Searching crystals that contain yttrium for a target effective hole mass

We look among 12 crystals that contain yttrium for an effective hole mass of 1.001 mₑ, within 0.080 mₑ. The effective hole mass is computed for a single candidate at a time, using LDA in VASP. The atom positions and cell shapes come from an earlier relaxation with PBEsol.

For each candidate, the minimum direct gap comes from earlier calculations. They are listed here.

```
candidate   structure  minimum direct gap (eV)
YTaO4           P-4m2                      2.7
YScAl2O6        P-3m1                      4.2
LaYTa2O8           C2                      4.0
YOF              R-3m                      4.9
Y2GeS4          I-4m2                      1.3
La3YSc4O12      Im-3m                      2.6
LuYSi2O7           C2                      4.7
Ba3Y2O6        I4/mmm                      2.5
YScGa2O6       P2_1/c                      2.2
YScAg2H8          I-4                      0.8
YScSi2O7           C2                      4.8
LuYTa2O8           C2                      4.1
```

A rule of thumb guides the next pick. In earlier results for crystals that contain yttrium, those with a larger minimum direct gap mostly have a larger effective hole mass.

The search begins with Ba3Y2O6. The calculation gives 1.414 mₑ.

That is too high. So the next crystal should have a smaller minimum direct gap. We pick YScGa2O6, with 2.2 eV. It gives 1.128 mₑ.

To bring the value down, we need a smaller minimum direct gap. Y2GeS4 has 1.3 eV and gives 0.513 mₑ.

So the search comes up empty. The wanted minimum direct gap should sit between 1.3 eV and 2.2 eV. That follows from the results so far and from the rule that guided the search. But none of the remaining candidates lies in that range. The closest was YScGa2O6, with 1.128 mₑ.